**Determination of the pressure at which Zn2Sn3O8 (C2/m) attains a target minimum direct gap**

The pressure at which the minimum direct gap of Zn2Sn3O8 (C2/m) reaches 1.45 eV, within 0.01 eV, was sought by calculations at the PBEsol level with GPAW. No runs can be carried out except at 0, 1.5, 3 and 4.5 GPa.

At 0 GPa, a value of 1.40 eV was obtained in the first run.

A value below the target was obtained in the first run, which used a setting at one end of the range. The search is therefore continued on the one remaining side, with 1.5 GPa. The result is 1.45 eV.

The tolerance is met, and the search is concluded with two runs in total.